**Finding the strain along [1-100] under uniaxial stress at which Al2AsP (R3m) reaches a set band gap**

Search over strain along [1-100] under uniaxial stress for Al2AsP (R3m). Target band gap: 1.575 eV within 0.009 eV. Each run is an r2SCAN+D3(BJ) calculation in VASP 6.6.1. Calculations can be done for -1.5, -1, -0.5 and 0 % and for no other settings.

The first run is at 0 %. It gives 1.695 eV. An extreme setting was used for the first run. The value it gave was too high. The search can only move one way from there. -0.5 % came next. It gave 1.638 eV. By a straight line through the last two results, the target lies near -1.05 %. -1 % is the closest setting available. It yields 1.579 eV. The target was 1.575 eV. This result is within the tolerance. No further runs are needed.

Each run from the steps above is listed here. The order is the order of the runs.

| strain (%) | band gap (eV) |
|---|---|
| 0 | 1.695 |
| -0.5 | 1.638 |
| -1 | 1.579 |